Calculations with TPSS, run in VASP, can tell us at which biaxial strain in the (001) plane the minimum direct gap of Mg2AlAgSe4 (I-42m) comes to 1.982 eV, within a tolerance of 0.004 eV. The calculations can only be carried out at a fixed set of settings, namely 0, +0.8, +1.6 and +2.4 %.

Starting at 0 %, the calculation returns 2.014 eV.

The first run already used a setting at one end of the available range, and its result came out too high. That leaves only settings on one side to try, so the next run uses +1.6 %. It gives 1.955 eV.

The last two points, joined by a straight line, suggest about +0.87 %. So the next run is at +0.8 %, the nearest setting, with a result of 1.984 eV.

With this, the target of 1.982 eV is met within the tolerance, and no further runs are needed.

Taken together, the runs described above look like this, listed in the order they were performed.

| strain (%) | minimum direct gap (eV) |
|---|---|
| 0 | 2.014 |
| 1.6 | 1.955 |
| 0.8 | 1.984 |